The question is at which biaxial strain in the (0001) plane the effective hole mass of W3MoTe2Se6 (P3m1) reaches 1.078 mₑ, within 0.020 mₑ. We answer it with LDA calculations in SIESTA. The runs can only be carried out at the following settings: -1.5, -0.75, 0, +0.75 and +1.5 %.

At 0 %, the first calculation gives 0.869 mₑ. This is too low, and one point alone does not tell us which way to move. The second run, at -1.5 %, gives 1.077 mₑ. That is close enough to the target, and no further run is needed.